The target is a density of states near the Fermi level of 0.569 states/eV per atom within 0.050 states/eV per atom. Candidates are 9 crystals that contain zirconium, calculated successively with PBE in CP2K 2026.2. From earlier calculations, the candidates have the following mean nearest-neighbour distances:

```
candidate	structure	mean nearest-neighbour distance (Å)
Zr4AlSn	P-6m2	2.9110
ZrWSi2Ge2	C2	2.5978
ZrPb3	I4/mmm	3.1991
Zr3TiSi4	Pm	2.5816
Zr4ZnGeC2	P-6m2	2.4751
Sc2Zr3Al3	Amm2	2.9853
ZrHfTi2Si4	Pmmm	2.6915
ZrNb3	P2/m	2.8546
ZrHfAlNi	F-43m	2.8408
```

For crystals that contain zirconium, earlier results link a larger mean nearest-neighbour distance mostly to a higher density of states near the Fermi level. This guides the selection. We start with Sc2Zr3Al3, whose density of states near the Fermi level comes out as 0.871 states/eV per atom. The value is too high. ZrHfAlNi, with a smaller mean nearest-neighbour distance (2.8408 Å), gives 1.719 states/eV per atom. ZrHfAlNi departs from the expected trend, moving away from the target. Factors beyond the mean nearest-neighbour distance matter, and the search continues. Since the value lies above the target, we turn to Zr4ZnGeC2, whose mean nearest-neighbour distance is smaller at 2.4751 Å. It gives 0.565 states/eV per atom. This is the crystal sought, found after three runs.